# Search over pressure for a target band gap of ZnSiP2 (chalcopyrite)

A search was made for the pressure that brought the band gap of ZnSiP2 (chalcopyrite) to 1.07 eV, within 0.01 eV, using calculations with LDA in the unnamed code. No settings other than -2, -1, 0, 0.9, 2.1, 4.5, 9, 15, 22.5 and 30 GPa could be used for the runs.

A first calculation was carried out at 22.5 GPa and gave 0.70 eV. This was lower than the target. A single result did not show in which direction to move, so the calculation was repeated at 0.9 GPa, which gave 1.09 eV. A linear estimate put the target at approximately 2.01 GPa. The closest setting that could be used was 2.1 GPa, where the result was 1.07 eV. This value satisfied the tolerance set for the target, and the search finished after three runs in total.